We search 12 crystals of space group P3m1 that contain palladium for a density of states near the Fermi level of 1.248 states/eV per atom, within 0.040 states/eV per atom. Each candidate needs its own calculation. These use PBEsol in VASP 6.6.1.

We start from known values. The table shows the mean nearest-neighbour distance of each candidate, taken from earlier calculations.

```json
[
  {"candidate": "Fe2Co5Pd3", "mean nearest-neighbour distance (Å)": 2.4791},
  {"candidate": "In2Ni2Pd", "mean nearest-neighbour distance (Å)": 2.5317},
  {"candidate": "CoNiPd2", "mean nearest-neighbour distance (Å)": 2.4954},
  {"candidate": "GaAuPdSn", "mean nearest-neighbour distance (Å)": 2.6502},
  {"candidate": "PdPtBiSb", "mean nearest-neighbour distance (Å)": 2.7517},
  {"candidate": "InCuAgPd3", "mean nearest-neighbour distance (Å)": 2.6560},
  {"candidate": "InAgAuPd3", "mean nearest-neighbour distance (Å)": 2.7333},
  {"candidate": "CoNi2Pd", "mean nearest-neighbour distance (Å)": 2.4595},
  {"candidate": "MnFeNiPd", "mean nearest-neighbour distance (Å)": 2.3974},
  {"candidate": "Fe2CuPd", "mean nearest-neighbour distance (Å)": 2.5603},
  {"candidate": "FePd", "mean nearest-neighbour distance (Å)": 2.5856},
  {"candidate": "AuPd2Sn2", "mean nearest-neighbour distance (Å)": 2.6877}
]
```

Earlier data on crystals of space group P3m1 that contain palladium help here. In these, the density of states near the Fermi level is mostly lower where the mean nearest-neighbour distance is larger. This tells us which candidate to try. First comes In2Ni2Pd. The calculated density of states near the Fermi level is 0.542 states/eV per atom. We are below the target. Next is MnFeNiPd, with a smaller mean nearest-neighbour distance of 2.3974 Å. Its result is 1.284 states/eV per atom. This crystal meets the tolerance. The search ends after two runs.